We determine, through calculations with PBEsol in VASP, the pressure at which the density of CuIrMo2 (Pmm2) equals 13.61 g/cm³ within 0.02 g/cm³. Because the runs could be performed only at 0, 2, 4, 6 and 8 GPa, the search for the wanted value is restricted to these settings.

The search opens with a run at 4 GPa, which gives 13.43 g/cm³. The value so far was too low. Because pressure raises the density, the next run used 6 GPa, which gave 13.52 g/cm³. From the last two runs, a linear estimate puts the target at roughly 8.0 GPa. At 8 GPa, the closest setting available, the result is 13.61 g/cm³. This lies within the tolerance, so the search ends here.